The task for AlBN2 (P-6m2) is to find the pressure that brings its volume per atom to 11.61 Å³, within 0.04 Å³, using PBE+D3(BJ) calculations in ABINIT. Of all possible settings, only 0, 0.5, 1, 1.5 and 2 GPa can be used in a run.

At 0 GPa, the first calculation returns 12.21 Å³. Because pressure lowers the volume per atom, a value that is too high means stepping toward 1 GPa. Result: 11.76 Å³. The target should fall at about 1.33 GPa, going by a straight line through the last two runs. 1.5 GPa is the nearest available choice and gives 11.59 Å³. Close enough to 11.61 Å³. Done after three runs.